Calculations with SevenNet-l3i5 in SevenNet determine the biaxial strain in the (001) plane that brings the in-plane stress of ZnAlGaO4 (Imma) to 5.082 GPa within 0.500 GPa. Of all settings, only -2.4, -1.2, +1.2 and +2.4 % can be used for runs.

Run 1 at +1.2 %: 2.566 GPa.

It is known that more stretching needs more tensile stress. With the value too low, this favours +2.4 %, which gives 4.981 GPa.

The search is complete after two runs, as this result lies within tolerance.